## Matching a target ionisation energy among sheets that contain gallium

The search looked for an ionisation energy of 6.191 eV, within 0.030 eV, among 10 sheets that contain gallium. Each candidate was calculated in turn in VASP at the r2SCAN level. Before these calculations, all structures had been relaxed with PBE.

The following table lists the band gap of every candidate, as obtained in earlier calculations.

```
candidate     band gap (eV)
GaTe                   1.71
GaBiTe2Se              1.24
Al4Ga2Se3S3            2.42
Al2GaSe2S              2.44
LiGaCl4                3.87
GaSe                   2.26
Ga3In3Te2Se4           1.75
AlGa5Te5Se             1.67
Ga3Se2S                2.41
GaGeBiSe4              0.74
```

The choice of candidates followed earlier results for sheets that contain gallium, in which a larger band gap mostly came with a higher ionisation energy.

The calculation for Al4Ga2Se3S3, the starting candidate, gave 6.237 eV. Too high. The search moved to a smaller band gap and chose Ga3Se2S, at 2.41 eV, which gave 6.216 eV. This was the crystal sought, and the search ended after two runs.